Calculations with PBEsol in VASP 6.6.1 serve to find the strain along [0001] under uniaxial stress at which the volume per atom of MoN (P6_3mc) equals 9.956 Å³ within 0.010 Å³. Calculations are available only at 0, +1.2, +2.4 and +3.6 %.

The first run, at 0 %, gives 9.838 Å³. It is known that stretching a crystal usually gives it more volume. As the current value is too low, the next run uses +2.4 % and gives 9.935 Å³. The target lies further on, and the run at +3.6 % yields 9.992 Å³. Between the neighbouring settings +2.4 % and +3.6 % the value passes through the target of 9.956 Å³, but neither result is within the tolerance. Of the two, +2.4 % comes closest, with 9.935 Å³. Interpolating linearly, the target would be reached near +2.8 %.

The table below summarizes every run, arranged in the sequence in which it was performed.

```
strain (%)  volume per atom (Å³)
0                          9.838
2.4                        9.935
3.6                        9.992
```